The question was which of these 10 crystals that contain arsenic reaches an elastic constant C13 of 33 GPa, give or take 3 GPa. I worked through them one by one with PET-OMat-S in UPET. Earlier calculations give the mean nearest-neighbour distance for each candidate, as follows:

```
candidate   structure  mean nearest-neighbour distance (Å)
ZnGeAsP           R3m                               2.4135
Al2CuAsTe2      I-4m2                               2.5417
Mn2NiAuAs2        R3m                               2.4757
BaCaLi2As2      P-3m1                               2.8490
K4CdAs2          R-3m                               3.0289
CuAsTe2         P-4m2                               2.6700
Ga2AsN          P-4m2                               2.1636
K4MgAsP           R3m                               2.9662
NaTiAs         P4/nmm                               2.7686
AlCo2Ag2As       P3m1                               2.4397
```

Earlier results for crystals that contain arsenic show that those with a larger mean nearest-neighbour distance mostly have a lower elastic constant C13, so I used that to guide my choice. The first candidate was K4CdAs2. Its elastic constant C13 is 7 GPa. As the last result was too low, the search moved to a smaller mean nearest-neighbour distance and took NaTiAs (2.7686 Å), giving 26 GPa. Joining the last two results with a straight line, I expected the target at a mean nearest-neighbour distance of roughly 2.6727 Å. So I took CuAsTe2 (2.6700 Å) and got 28 GPa. The last two points, on a straight line, suggest a mean nearest-neighbour distance of about 2.4235 Å. Among those left, ZnGeAsP is nearest with 2.4135 Å. It came out at 31 GPa. So this one fits, and I did not need to look further.